The question for Ni3Pt2Si3Ge2 (P3m1) is at which pressure its lattice parameter a reaches 3.6026 Å, within 0.0060 Å. We answer it with PET-OMat-S calculations in UPET. The choice is restricted to the settings we can actually run, which are 0, 3, 6 and 12 GPa.

At 12 GPa, the first result is 3.5423 Å. So far the result is too low. We know that pressure usually shortens the lattice parameters, so that points to 3 GPa as the next setting. It gives 3.6321 Å. The straight line through the two most recent runs hits the target around 6.0 GPa. At 6 GPa, the nearest available setting, we get 3.5986 Å. That is inside the tolerance, so the search stops here after three runs.